**Finding the share of Ir replaced by Se that gives IrO2 (rutile) a target lattice parameter a**

To find the share of Ir replaced by Se that brings the lattice parameter a of IrO2 (rutile) to 4.5593 Å (within 0.0020 Å), I ran a series of BEEF-vdW calculations with VASP. The settings available are 0, 6.25, 12.5 and 25 %. No other values can be run.

A first calculation at 12.5 % comes out at 4.5804 Å. Too high, but a single run doesn't show the trend. A second run at 0 % gives 4.5590 Å. That meets the target within the tolerance, and the search ends here.